For BaHf2SnO6 (Pmm2), the biaxial strain in the (001) plane is varied until the density equals 8.153 g/cm³ within 0.010 g/cm³. All runs use r2SCAN in VASP. Runs are restricted to the settings -0.8, 0, +0.8 and +1.6 %.

At 0 %, the first result is 8.233 g/cm³.

So far the result is too high. It is known that stretching a crystal usually lowers its density. The next setting was therefore +1.6 %, which gave 8.061 g/cm³.

A linear estimate from the last two runs puts the target near +0.74 %. The closest setting available is +0.8 %, which gives 8.149 g/cm³.

With this, the target of 8.153 g/cm³ is matched within the tolerance. The search ends here.